Finding the pressure at which LaAlO3 (cubic perovskite) reaches a set mean nearest-neighbour distance

I want the pressure that brings the mean nearest-neighbour distance of LaAlO3 (cubic perovskite) to 2.044 Å, within 0.002 Å, and I find it through r2SCAN+D3(BJ) calculations in GPAW. Only the following settings can be used for a run: 0, 3, 6, 9 and 12 GPa.

The run at 0 GPa comes first and gives 2.048 Å.
So far the result has been too high. Pressure usually brings the atoms closer together, which is why I chose 6 GPa for the next run. The result was 2.030 Å.
Since the target falls between the values at 0 GPa and 6 GPa, I try 3 GPa next and get 2.038 Å.
This search found no setting within the tolerance. The target, 2.044 Å, lies between the results of the neighbours 0 GPa and 3 GPa. I keep 0 GPa as the closest, with 2.048 Å, and a linear estimate between the two gives about 1.2 GPa.